Which strain along [010] under uniaxial stress gives Cs3AuGe4 (Pmmn) a volume per atom of 36.52 Å³? A deviation of up to 0.02 Å³ is accepted. The volume per atom is calculated with r2SCAN in VASP. Calculations can be done for -1.5, -1, -0.5 and 0 % and for no other setting.

We start at 0 % and get 36.75 Å³.

Current value: too high. Because stretching a crystal usually gives it more volume, we move to −0.5 %. Result: 36.63 Å³.

A straight line through the last two results points to −0.96 %. The nearest setting we can use is −1 %. It gives 36.52 Å³.

This meets the target, 36.52 Å³, within the tolerance. The search took three runs.